### Screening crystals of space group P2/m by formation energy

This section describes a search over 11 crystals of space group P2/m. The target is a formation energy of -2.5005 eV/atom, with a tolerance of 0.0700 eV/atom, and each formation energy is computed with r2SCAN in GPAW, one candidate at a time. We start from results that are already available. Earlier calculations give the following values of mean nearest-neighbour distance for the candidates.

```
candidate	mean nearest-neighbour distance (Å)
ZrTi2N3	2.157
TiTa2NbC4	2.212
LaYCu2O4	1.946
Al8CoNi4Rh	2.426
TaNbW2C4	2.195
InCuAu2Sn4	2.717
LiGa2Ag	2.755
Ti4Si3Ge	2.615
ScAl2InN4	2.113
BaSrPb4	3.192
TiTaC2	2.176
```

Earlier results for crystals of space group P2/m show that those with a larger mean nearest-neighbour distance mostly also have a higher formation energy. We used this to guide the choice of candidates. The search begins with Ti4Si3Ge. Its formation energy is -0.5111 eV/atom. Since the value is too high, the next choice is LaYCu2O4, with a smaller mean nearest-neighbour distance of 1.946 Å. Its result is -2.5196 eV/atom. This crystal is the one the search was after. Finding it took two runs in total.